### Finding the strain along [110] under uniaxial stress that gives TiAl3 (I4/mmm) the wanted volume per atom

The question here is what strain along [110] under uniaxial stress brings the volume per atom of TiAl3 (I4/mmm) to 16.16 Å³, to within 0.03 Å³. Calculations with PBE in SIESTA 5.4.2 answer it. For this check, the available settings are -2, -1, 0, +1 and +2 %, so the answer has to come from one of those.

At −2 % the result is 15.72 Å³. The value so far is too low. Since stretching a crystal usually gives it more volume, the next run goes to 0 %, which gives 15.97 Å³. That moved toward the target but fell short. The next run, at +1 %, gives 16.10 Å³. Still short of the target in the right direction, so I continued to +2 % and got 16.23 Å³. Neither +1 % nor +2 % gets within the tolerance, although the target of 16.16 Å³ lies between their results and the two settings are neighbours. Closest result: 16.10 Å³, from +1 %. By linear interpolation the target corresponds to about +1.5 %.